We seek the biaxial strain in its plane at which HfS2 (single layer) has a maximum zone-centre phonon frequency without LO shift of 321.05 cm⁻¹, to within 1.00 cm⁻¹, and determine it with PBEsol calculations in SIESTA 5.4.2. Calculations are available only at the following settings: -1.5, 0, +1.5 and +3 %.

We begin at -1.5 % and obtain 338.06 cm⁻¹. The first run used a setting at one end of the available range, and its value came out too high. Only the settings on one side of it therefore remain, and the next is 0 %, which gives 329.92 cm⁻¹. By a linear estimate from the two latest runs the target lies at about +1.6 %, so the next run is made at +1.5 %, the nearest setting available. It gives 321.49 cm⁻¹. This is close enough to the target, and no further run is needed.